The question was which of 12 films that contain boron has a surface energy of 2.300 J/m², within 0.080 J/m². The surface energy was calculated with PBEsol in Quantum ESPRESSO 7.5, for one candidate at a time.

Earlier calculations have already provided the mean nearest-neighbour distance of every candidate. These values are listed here:

```
candidate,crystal structure,film,mean nearest-neighbour distance (Å)
La3Ni2B2N3(100),I4/mmm,3.7 Å,1.91
BP(110),zinc blende,4.8 Å,1.92
LaBC(100),I4mm,9.9 Å,1.81
BN(10-10),wurtzite,13.2 Å,1.52
MnB(001),Pnma,8.1 Å,1.93
TiB(001),Pnma,9.1 Å,2.01
AlBN2(100),Pmn2_1,4.2 Å,1.58
MgAlB4(100),Immm,9.1 Å,1.92
MoB2(10-11),P6/mmm,4.1 Å,1.85
MnCoB2(100),Pmn2_1,4.5 Å,1.94
LaBO3(010),Pnma,7.6 Å,1.57
Co2MoB4(001),Immm,12.4 Å,1.92
```

Earlier results for films that contain boron show that those with a larger mean nearest-neighbour distance mostly have a higher surface energy, and this was used to guide the choice of candidates.

1. For MnB(001), the first candidate, the surface energy came out as 3.689 J/m².
2. To bring the result down, LaBO3(010) was taken next, as its mean nearest-neighbour distance of 1.57 Å is smaller. It gave 1.340 J/m².
3. To bring the result up, LaBC(100) was taken next, as its mean nearest-neighbour distance of 1.81 Å is larger. It gave 0.758 J/m².
4. The result for LaBC(100) moved away from the target, against the rule of thumb, so the mean nearest-neighbour distance is not all that counts. The search was continued. To bring the result up, BP(110) was taken next, as its mean nearest-neighbour distance of 1.92 Å is larger. It gave 2.220 J/m².

The target is met by BP(110), which gave 2.220 J/m². The search took four runs.